The aim is to find which of 12 films with (010) faces that contain arsenic has an electron affinity of 3.960 eV, within 0.030 eV. The electron affinity is calculated with PBE in VASP, one candidate at a time.

For each candidate, the band gap has been computed before. The following table lists these values.

```
candidate         crystal structure    film  band gap (eV)
In3AsPN(010)                     Cm   4.0 Å            1.5
Ga3AlAs4(010)                    Cm   8.2 Å            1.1
AlGa2As3(010)                  Imm2  12.2 Å            1.0
AlIn2AsP2(010)                 Imm2  12.4 Å            1.2
Al2GaIn2As5(010)                 Cm   4.2 Å            1.7
Al6As5P(010)                     Cm  18.1 Å            1.0
AlGa2As2P(010)                 Imm2  18.0 Å            1.0
Al2Ga2AsN3(010)                  Cm   6.8 Å            1.3
Ga3InAs4(010)                    Cm   4.1 Å            1.8
Ga4InSb2As3(010)               Imm2   4.3 Å            0.5
GaInAsP(010)                 Pmc2_1   7.2 Å            1.1
Al4SbAsP2(010)                   Cm  10.1 Å            0.7
```

The search is guided by a trend seen in earlier results for films with (010) faces that contain arsenic, where a larger band gap mostly comes with a smaller electron affinity.

We begin with AlGa2As3(010), for which the calculation gives 4.107 eV. As the result exceeds the target, we turn to a crystal with a larger band gap, namely Ga3AlAs4(010) (1.1 eV), which yields 3.967 eV. This is the crystal the search was looking for, so no further candidates need to be checked.